**Finding the biaxial strain in the (001) plane at which ErNbO4 (I-4m2) reaches a chosen density**

For ErNbO4 (I-4m2), the question is what biaxial strain in the (001) plane gives a density of 5.952 g/cm³, within 0.009 g/cm³. Runs at different settings were calculated in SevenNet with SevenNet-l3i5. Only a fixed set of settings is available for the runs, namely -2, -1, 0, +1 and +2 %.

The search starts at -1 %, where the result is 6.042 g/cm³. The current result is too high. From physics it is known that stretching a crystal usually lowers its density. Following this, the next run used +1 % and gave 5.949 g/cm³. With this value inside the tolerance, the search is finished. Interpolation between the runs gives about +0.94 % as the setting for exactly 5.952 g/cm³.